Which of 14 crystals that contain palladium has a bulk modulus of 111.2 GPa, within 4.0 GPa? Candidates are calculated one after another with PET-OMat-S in UPET. Earlier calculations give the volume per atom of each candidate, as listed below.

```
candidate     structure  volume per atom (Å³)
CoPd3B4              Pm                 9.993
PdIrSi2            Pmm2                14.090
NiPdGe             P3m1                14.070
MnNi4Pd2Pt         P4mm                12.934
CoPdB2           P2_1/m                 9.229
FeCo3Ni3Pd5        P31m                13.015
LaPd2As2         P4/mmm                20.015
Pd6Pt2SiGe7          Cm                16.517
Fe2Co3Pd3          P4mm                12.895
Co3Ni4Pd           P2/m                11.430
Ag2Au3Pd2Si3       P2/m                17.245
Ni3PdSi8           Cmmm                14.059
MnNi2Pd2Pt3        Cmmm                14.179
Fe6Co4NiPd       I4/mmm                11.882
```

Earlier results for crystals that contain palladium show that those with a larger volume per atom mostly have a lower bulk modulus. This guides the choice among the candidates.

Starting with MnNi2Pd2Pt3 gives 159.7 GPa. With the result too high, Ag2Au3Pd2Si3 is chosen for its larger volume per atom of 17.245 Å³. It returns 113.8 GPa. This is the crystal the search was looking for, found after two runs.